# Selecting a crystal from crystals of space group P3m1 by its bulk modulus

The target is a bulk modulus of 83 GPa, within 1 GPa, and the candidates are 10 crystals of space group P3m1. Calculations with Stillinger-Weber in LAMMPS are run for one candidate after another.

Earlier calculations provide the volume per atom for every candidate, as shown in the following table.

| candidate | volume per atom (Å³) |
|---|---|
| Cd3TeSeS | 28.6 |
| Zn2CdHgS4 | 22.2 |
| Zn5HgS6 | 20.6 |
| ZnHg3Se4 | 26.6 |
| Zn5HgTeS5 | 21.9 |
| Hg3TeSeS | 28.7 |
| ZnCdHgS3 | 23.1 |
| Cd5Hg3SeS7 | 25.3 |
| Cd6TeSe2S3 | 27.1 |
| Zn2CdHg3Se6 | 26.1 |

The choice of candidates is guided by earlier results for crystals of space group P3m1: there, a larger volume per atom mostly comes with a lower bulk modulus.

1. The first candidate is ZnHg3Se4, with a calculated bulk modulus of 55 GPa.
2. Because the value is too low, the search turns to Zn5HgTeS5, which has a smaller volume per atom (21.9 Å³). The calculation gives 86 GPa.
3. By a straight line through the two latest results, the target lies near a volume per atom of 22.4 Å³. So next is Zn2CdHgS4, at 22.2 Å³: 83 GPa.

With this result inside the tolerance, the crystal is identified, and the workflow stops after three runs.